## Finding the pressure that gives Ti4CoIr7 (C2/m) the lattice parameter c we want

Our goal here is a lattice parameter c of 8.82 Å for Ti4CoIr7 (C2/m), within 0.01 Å. We vary the pressure and calculate each setting with MACE-MPA-0 in MACE. The runs are limited to 0, 2.5, 5 and 10 GPa, and nothing in between.

We begin with 10 GPa, which gives 8.77 Å.

Right now we are too low. Here the physics helps: pressure usually shortens the lattice parameters. That points us to 2.5 GPa, which gives 8.85 Å.

Fitting a straight line to the last two results, we land at roughly 5.3 GPa. The closest setting is 5 GPa, and there we get 8.82 Å.

We now hit 8.82 Å within the tolerance, which finishes the search after three runs.